**The band gap of Al2Ga3N5 (R3m) and the biaxial strain in the (0001) plane that delivers it**

We set out to find which biaxial strain in the (0001) plane gives Al2Ga3N5 (R3m) a band gap of 3.51 eV, within 0.01 eV, by calculating with HSE06 in VASP 6.6.1. Each structure had first been relaxed with r2SCAN, a separate method from that used for the calculations themselves. Only certain settings are open to the calculations here, namely -0.75, 0, +0.75 and +1.5 %.

The first run, at 0 %, gives 3.64 eV. The result lies above the target. To learn which way to move, we need a second point, so the next run is at +0.75 %. It comes out at 3.58 eV.

If the last two results are joined by a straight line, the target lies at about +1.63 %. The nearest setting available, +1.5 %, gives 3.51 eV. The result is within the tolerance, so the search finishes after three runs.

The full sequence of calculations, as described above, is set out in the table below.

\begin{tabular}{lr}
\hline
strain (\%) & band gap (eV) \\
\hline
0 & 3.64 \\
0.75 & 3.58 \\
1.5 & 3.51 \\
\hline
\end{tabular}